### Matching a required minimum direct gap within a set of crystals that contain yttrium

Using VASP 6.6.1 at the TPSS level, I search 8 crystals that contain yttrium for a minimum direct gap of 4.24 eV, with a tolerance of 0.10 eV, calculating one candidate at a time. The geometries come from an earlier relaxation with PBEsol, not from the method used for the properties. The mean atomic mass is already known for every candidate and is listed below.

\begin{tabular}{lrr}
\hline
candidate & structure & mean atomic mass (u) \\
\hline
Y2ScGaN4 & R-3m & 43.56 \\
YClO & P4/nmm & 46.79 \\
LaYAl2O6 & P-3m1 & 37.78 \\
RbYCdN2 & P-4m2 & 62.96 \\
YSc2AlO6 & P-6m2 & 30.18 \\
Rb2LuYMg8Sb8 & C2/m & 80.17 \\
Ba2YGaS5 & Cmc2\_1 & 65.95 \\
La2YScBe4O10 & P1 & 33.76 \\
\hline
\end{tabular}

I guide the selection by a trend seen in earlier results for crystals that contain yttrium: a higher mean atomic mass mostly comes with a smaller minimum direct gap.

I begin with RbYCdN2 and find a minimum direct gap of 1.31 eV. The value lies below the target, so I select La2YScBe4O10, with a lower mean atomic mass of 33.76 u. I find 4.45 eV. From a linear estimate based on the last two results, I expect the target near a mean atomic mass of 35.71 u. The nearest remaining candidate is LaYAl2O6 (P-3m1), at 37.78 u, which yields 3.88 eV. For a target of 4.24 eV, the results so far narrow the expected mean atomic mass to the interval from 33.76 u to 37.78 u. None of the untried candidates lies within this interval, and the search therefore ends without a hit. The best result, obtained for La2YScBe4O10, was 4.45 eV.